**Tuning the density of ZrTiO4 (R-3m) by pressure**

For ZrTiO4 (R-3m) we search for the pressure that gives a density of 5.770 g/cm³ within 0.009 g/cm³. Each run is a PBEsol calculation in GPAW. Only 0, 3, 6 and 9 GPa are available as settings for a run.

We start at 3 GPa and get 5.713 g/cm³.

The value so far is too low. Since pressure raises the density, the next setting to try is 9 GPa, which gives 5.835 g/cm³.

A straight line through the last two runs reaches the target at about 5.8 GPa. The nearest setting we can use is 6 GPa, and it gives 5.775 g/cm³.

That meets the target of 5.770 g/cm³ within the tolerance, so no further runs are needed.